Which of 9 films that contain oxygen has a work function of 2.00 eV, to within 0.10 eV? We calculate the work function with PBE in SIESTA, one candidate at a time.

Earlier calculations have already provided the mean nearest-neighbour distance for all candidates. They are collected in the following table.

| candidate | crystal structure | film | mean nearest-neighbour distance (Å) |
|---|---|---|---|
| Li8Ag2O5(111) | – | 13 Å, Ag at the surface | 2.027 |
| Ba2CuO3(001) | Immm | 6.5 Å | 2.228 |
| RhIrO4(100) | Cmmm | 9.6 Å | 1.960 |
| CdNi2O3(110) | – | 9 Å, Cd at the surface | 1.990 |
| Ba2PdO3(100) | – | 10 Å, Ba at the surface | 2.214 |
| VO2(001) | P4_2/mnm | 7.1 Å | 1.837 |
| Ta2Se2O3(010) | – | 13 Å, Se at the surface | 2.125 |
| Ba6Pd5Pb4O15(100) | – | 10 Å, Pb at the surface | 2.213 |
| BaSrCuO3(010) | Imm2 | 4.0 Å | 2.122 |

We let earlier results for films that contain oxygen guide the choice. In those, a larger mean nearest-neighbour distance mostly came with a smaller work function. Our first candidate, RhIrO4(100), has a work function of 6.09 eV. Since we are above the target, we choose a crystal with a larger mean nearest-neighbour distance. Ba2PdO3(100), at 2.214 Å, gives 1.97 eV. This crystal meets the requirement, which completes the search.